# Setting the density of BaCl2 (fluorite) through the pressure

Using PET-MAD-S 1.6 in UPET 0.3.1, I looked for the pressure that brings the density of BaCl2 (fluorite) to 3.693 g/cm³, to within 0.030 g/cm³. I should say that runs are possible at 0, 2, 4 and 6 GPa and at nothing in between.

Starting at 0 GPa, the result was 3.498 g/cm³. Up to now the value is too low. It is known that pressure raises the density. Following that, the search moves on to 2 GPa, where the result is 3.699 g/cm³. This result is close enough to 3.693 g/cm³, so no further runs are needed. The search took two runs in total. Between the runs, an interpolation puts exactly 3.693 g/cm³ at about 1.94 GPa.